HfVS4 (P-3m1): determination of the biaxial strain in the (0001) plane required for a specified density

The task is to find the biaxial strain in the (0001) plane at which the density of HfVS4 (P-3m1) reaches 5.38 g/cm³, to within 0.02 g/cm³. Calculations with PBE+D3(BJ) in VASP 6.6.1 are used to answer it. The settings that can be calculated are -2, -1, 0, +1 and +2 %. Values in between cannot be run.

We began at 0 %, which gives 5.23 g/cm³. Because stretching a crystal usually lowers its density, a value that is too low points towards −2 %. That setting is run next and yields 5.39 g/cm³. This is within tolerance of the target, so the search ends after two runs.